# Required biaxial strain in the (110) plane for a given mean nearest-neighbour distance of Ni (fcc)

The question is at which biaxial strain in the (110) plane the mean nearest-neighbour distance of Ni (fcc) reaches 2.4815 Å, within 0.0010 Å. I answer it with ADP calculations in LAMMPS 22 Jul 2025. The settings open to me are 0, +0.5, +1 and +1.5 %. Nothing in between can be run.

At 0 % the result is 2.4890 Å. The first run was at the end of the setting range, and its value was too high. With only one direction left, I moved to +0.5 %, which gave 2.4809 Å.

That meets the target within tolerance. I ended the search after two runs. By interpolation, the setting for exactly 2.4815 Å is close to +0.463 %.